## Looking for a target volume per atom among crystals of space group Pmm2

This search goes through 10 crystals of space group Pmm2 to find one with a volume per atom of 17.354 Å³, within 0.200 Å³. The volume per atom is calculated for one candidate at a time, using PBE in VASP.

Here are the candidates with their known mean atomic mass:

\begin{tabular}{lr}
\hline
candidate & mean atomic mass (u) \\
\hline
VWSi2 & 73 \\
SiGe3O8 & 31 \\
VPtIrRe & 156 \\
Er4Ni2C5 & 77 \\
TaReMo2P4 & 85 \\
YSc6AlN8 & 31 \\
CoAg2Sn & 98 \\
YSc6GaN8 & 34 \\
YSc6InN8 & 37 \\
Ca2Li2SbAs & 48 \\
\hline
\end{tabular}

Among crystals of space group Pmm2, a higher mean atomic mass has mostly gone together with a larger volume per atom in earlier results, which helps guide the choice here.

Starting with TaReMo2P4, we get 14.787 Å³. The result is below the target, so we move to a higher mean atomic mass and try CoAg2Sn, at 98 u. It gives 17.493 Å³. So this crystal matches within the tolerance, and the search stops here.